## Screening crystals of space group P-4m2 for a chosen basal-plane product of resistivity and mean free path

Which of 11 crystals of space group P-4m2 has a basal-plane product of resistivity and mean free path of 9.5 ×10⁻¹⁶ Ω m², within 0.3 ×10⁻¹⁶ Ω m²? The basal-plane product of resistivity and mean free path is computed one candidate at a time with PBEsol in the unnamed code. Each candidate's volume per atom, from earlier calculations:

```
candidate   volume per atom (Å³)
TiTaC2                      13.3
In2Ni2SnSb                  19.6
Zr2GaSb3                    21.9
TaSiC2                      12.2
Zr2CuSb3                    21.4
TaNbC2                      13.8
Zr2PdSb3                    21.8
TiWC2                       12.7
In2Cu2SnSb                  21.4
MoSiC2                      11.6
Zr2AlSb3                    22.0
```

For crystals of space group P-4m2, previous calculations show volume per atom and basal-plane product of resistivity and mean free path mostly rising together: a larger volume per atom, a larger basal-plane product of resistivity and mean free path. The choice follows from that. The first candidate is Zr2CuSb3, with a basal-plane product of resistivity and mean free path of 15.7 ×10⁻¹⁶ Ω m². Since the value is too high, the next candidate is MoSiC2, whose volume per atom is smaller (11.6 Å³). Result: 7.5 ×10⁻¹⁶ Ω m². A straight line through the last two results puts the target at a volume per atom of about 14.0 Å³. Closest among those left is TaNbC2 (13.8 Å³), which gives 9.9 ×10⁻¹⁶ Ω m². Linear estimate: the target sits at a volume per atom near 13.4 Å³. Of the remaining candidates, TiTaC2 (13.3 Å³) is closest, giving 12.7 ×10⁻¹⁶ Ω m². That went against the rule of thumb: TiTaC2 is further from the target, so more than the volume per atom matters. Since the value is too high, the next candidate is TaSiC2, whose volume per atom is smaller (12.2 Å³). Result: 9.3 ×10⁻¹⁶ Ω m². It matches 9.5 ×10⁻¹⁶ Ω m², which ends the search after five runs.